What share of Nb replaced by Ta brings the lattice parameter c of Nb2O5 (C2/c) to 5.5298 Å, within 0.0010 Å? This was settled by calculations with PBEsol, using the unnamed code. The answer has to be looked for among 0, 25, 50, 75 and 100 %, since runs are possible at these settings only.

The first run, at 50 %, gave 5.5350 Å. Too high a value was obtained, and one run does not show which way to go. A second run at 75 % gave 5.5295 Å. The target of 5.5298 Å is met within the tolerance, so no further runs were needed. From interpolation between the runs, about 73.6 % would be needed for exactly 5.5298 Å.